# Determination of the share of Zr replaced by Hf that yields a prescribed density in Zr2Ga (I4/mcm)

The aim is a density of 10.91 g/cm³ for Zr2Ga (I4/mcm), with a tolerance of 0.30 g/cm³. The required share of Zr replaced by Hf is located by a series of PBEsol calculations in Quantum ESPRESSO. The settings considered here are restricted to 0, 25, 50, 75 and 100 %.

The first run, at 50 %, yields 9.68 g/cm³.

As the value lies below the target and one run alone does not indicate the trend, 75 % is tried next, giving 11.01 g/cm³. The result is therefore sufficiently close to the target of 10.91 g/cm³, and no further runs were needed.